## Search over pressure for a target density in LiAgSi2B2 (P-3m1)

Goal: find the pressure at which LiAgSi2B2 (P-3m1) has a density of 3.92 g/cm³ within 0.01 g/cm³, using PBE calculations in VASP. At settings other than 0, 1.5, 3, 4.5 and 6 GPa, no runs can be done.

First run: 3 GPa, giving 4.08 g/cm³.

Next is 0 GPa, chosen because pressure raises the density and the value so far is too high. It gives 3.92 g/cm³. The target of 3.92 g/cm³ is met within the tolerance, and the search is complete after two runs.